### Finding the biaxial strain in the (0001) plane that gives TiS2 (CdI2 type) a target Fermi velocity

Using LDA in Elk, the biaxial strain in the (0001) plane was adjusted from run to run to bring the Fermi velocity of TiS2 (CdI2 type) to 4.3 ×10⁵ m/s, within 0.1 ×10⁵ m/s. The crystal structures had been relaxed beforehand with PBE+D3(BJ), not with the method used for these calculations. The available settings are limited to -3, -1.5, 0, +1.5 and +3 %.

Run 1 is at 0 % and gives 3.6 ×10⁵ m/s. The value is below the target. With only one point the direction is unclear, so -3 % is tried next, giving 4.4 ×10⁵ m/s.

As this is close enough to the target of 4.3 ×10⁵ m/s, no further runs were needed. An interpolation between the calculated points places exactly 4.3 ×10⁵ m/s at about -2.62 %.